This entry searches 11 crystals that contain caesium for a Young's modulus of 37.5 GPa within 3.0 GPa, calculating one candidate at a time by PET-OMat-S in UPET 0.3.1. The following table collects the volumes per atom of the candidates, taken from earlier calculations.

| candidate | structure | volume per atom (Å³) |
|---|---|---|
| CsRbSnCl6 | F-43m | 33.2 |
| Cs2CrAgCl6 | P-3m1 | 31.3 |
| Cs3RbCl4 | Cmmm | 36.0 |
| CsOs2S6 | Fd-3m | 25.3 |
| CsYCr2O6 | P4/mmm | 12.1 |
| CsF | rock salt | 28.6 |
| Cs7K5In2As6 | Pm | 42.2 |
| CsRbNi2Cl6 | P-6m2 | 26.8 |
| CsFeMoP2 | I-4m2 | 23.1 |
| CsLiBrCl | P4/nmm | 32.4 |
| Cs2GePbI6 | P4/mmm | 48.1 |

Among crystals that contain caesium, a larger volume per atom has mostly gone with a lower Young's modulus in earlier results. I let this guide which candidate to try.

The first candidate is CsRbSnCl6, and its Young's modulus comes out as 11.9 GPa.

The value falls short of the target. Next comes CsRbNi2Cl6, with a smaller volume per atom of 26.8 Å³, and it gives 15.6 GPa.

Too low. I therefore pick CsFeMoP2, whose volume per atom is smaller at 23.1 Å³, and obtain 37.9 GPa.

So this is the crystal the search was meant to find.